A search through tungsten vacancies for a wanted value of defect formation energy

Which of 10 tungsten vacancies has a defect formation energy of 4.48 eV, within 0.07 eV? The defect formation energy is calculated with PET-OMat-S+D3(BJ) in UPET, one candidate at a time.

From earlier calculations we already know the outward shift of the neighbours of every candidate. These values are collected in the following table.

| candidate | crystal structure | defect | mean outward shift of neighbours (Å) |
|---|---|---|---|
| W2SeS3 | R3m | W vacancy (next to 6 S), cell of 23 atoms | −0.02 |
| W3SeS5 | – | W vacancy (next to 4 S and 2 Se), sheet, cell of 26 atoms | −0.03 |
| WMoSe4 | P-3m1 | W vacancy, cell of 35 atoms | −0.06 |
| W3MoSe4S4 | Pmm2 | W vacancy (site 1 of 3), cell of 23 atoms | −0.01 |
| W4Se7S | P3m1 | W vacancy (site 2 of 4), cell of 35 atoms | −0.07 |
| WMoSe3S | P3m1 | W vacancy, cell of 23 atoms | −0.05 |
| W2Mo2SeS7 | P3m1 | W vacancy (next to 3 S and 3 Se), cell of 35 atoms | −0.06 |
| WTeSe | P-6m2 | W vacancy (next to 6 Te), cell of 23 atoms | −0.08 |
| WMoSeS3 | P3m1 | W vacancy (site 1 of 2), cell of 35 atoms | 0.00 |
| W2Mo3Se7S3 | Cm | W vacancy (next to 3 S and 3 Se), cell of 29 atoms | −0.01 |

For tungsten vacancies, earlier results suggest that the defect formation energy tends to be higher when the outward shift of the neighbours is larger. We let this guide the search.

The first candidate is the W vacancy in W4Se7S, and its defect formation energy comes out as 4.28 eV.

We are below the target, so we move to the W vacancy in WMoSe4, with a larger outward shift of the neighbours of −0.06 Å. Its result is 4.26 eV.

Here the guide fails, since the W vacancy in WMoSe4 moved away from the target. The outward shift of the neighbours is only part of the story, so we keep searching. Since the value is too low, we look for a larger outward shift of the neighbours. The W vacancy in WMoSe3S, at −0.05 Å, gives 4.46 eV.

Since this crystal meets the target, the search is finished after three runs.